At which strain along [100] under uniaxial stress does the uniaxial stress of Hf6CN5 (C2/m) reach 7.1 GPa, within 0.8 GPa? Calculations with PET-OMAD-S in UPET 0.3.1 answer this. Runs are possible at -1.6, -0.8, +0.8 and +1.6 %, and not at any setting in between.

Starting at −0.8 %, the calculation gives −4.1 GPa. Here the value is too low, and more stretching needs more tensile stress. This points to +0.8 % as the next setting, which yields 3.8 GPa. Following a straight line through the last two runs, the target lies near +1.47 %. The next run uses +1.6 %, the nearest setting, and gives 7.2 GPa. The result lies within the tolerance, and the search stops here.

The following table records each of these runs in sequence, from the first to the last.

```json
[
  {"strain (%)": -0.8, "uniaxial stress (GPa)": -4.1},
  {"strain (%)": 0.8, "uniaxial stress (GPa)": 3.8},
  {"strain (%)": 1.6, "uniaxial stress (GPa)": 7.2}
]
```